The gap between filled and empty levels of Ca3SiO (Imma) as a function of share of O replaced by S

To pin down the share of O replaced by S at which Ca3SiO (Imma) had a gap between filled and empty levels of 0.198 eV, within 0.020 eV, a series of PBEsol runs was made in the unnamed code. Only a fixed set of settings was available for the simulations: 0, 8.33, 12.5 and 25 %.

A first calculation at 25 % yielded 0.500 eV.

Since the first run, at one end of the settings, had landed too high, the remaining candidates all lay on one side of it. The calculation at 8.33 % followed and returned 0.127 eV.

The last two runs, joined by a straight line, pointed to roughly 11.5 %. At 12.5 %, the closest setting on offer, the result was 0.200 eV.

With that, the target of 0.198 eV was met, and the search stopped.

The following table gathers the runs described so far, from first to last.

```
share replaced (%)  gap between filled and empty levels (eV)
25                                                     0.500
8.33                                                   0.127
12.5                                                   0.200
```